# Which of the single layers has the wanted effective electron mass

You want to know which of 10 single layers comes to an effective electron mass of 0.476 mₑ, give or take 0.010 mₑ. I work through them one at a time with r2SCAN+D4 in VASP 6.6.1. These values use structures that I first relax with r2SCAN+D3(BJ). From earlier calculations, the candidates have the following values of band gap.

| candidate | band gap (eV) |
|---|---|
| Sb4Te3Se3 | 0.8 |
| GaIn3Se3S | 1.9 |
| CdCl2 | 4.7 |
| Cd3Br4Cl2 | 4.1 |
| Bi3SbTe6 | 1.1 |
| CdI2 | 2.9 |
| Ga4Se3S | 2.5 |
| MgCdH4O4 | 3.2 |
| InSbS | 2.2 |
| BiSbTeSe2 | 1.1 |

I let earlier results for single layers guide the choice. In those, the effective electron mass is mostly larger where the band gap is larger.

1. First comes BiSbTeSe2. Its effective electron mass is 0.115 mₑ.
2. Since the result lies below the target, I pick Cd3Br4Cl2, whose band gap is larger at 4.1 eV. It gives 0.415 mₑ.
3. From the last two results, a straight line gives about 4.7 eV for the band gap. I take CdCl2 (4.7 eV), the nearest candidate left, and get 0.470 mₑ.

This meets the target 0.476 mₑ within the tolerance, and the search ends with this crystal.